This search goes through 12 crystals that contain bismuth to find a density of 6.00 g/cm³, within 0.10 g/cm³. One candidate is calculated at a time, using CHGNet 0.3.0 in the chgnet package.

The mean atomic mass is already known for every candidate:

| candidate | structure | mean atomic mass (u) |
|---|---|---|
| ScPb2BiO6 | P4/mmm | 76 |
| ScFe2BiO6 | R3 | 46 |
| Bi2SeO2 | I4/mmm | 106 |
| BaNaTiBiO6 | F-43m | 51 |
| LuBiO4 | I4_1/a | 75 |
| Ge2BiSbTe5 | Cm | 124 |
| AlFeBi2O6 | P4/mmm | 60 |
| LaPtBi | half-Heusler | 181 |
| Ba2VBiO6 | P4/mmm | 63 |
| KMnBi | P4/nmm | 101 |
| ScTiAlBiO6 | R3 | 42 |
| ScMn2BiO6 | R3 | 46 |

For crystals that contain bismuth, earlier results show that the density is mostly higher where the mean atomic mass is higher. This helps in choosing which candidate to try.

1. Ba2VBiO6 is calculated first. The result is 6.84 g/cm³.
2. The result is above the target. A crystal with a lower mean atomic mass is next, ScTiAlBiO6 at 42 u, and it gives 5.99 g/cm³.

That settles it: this is the crystal that was looked for.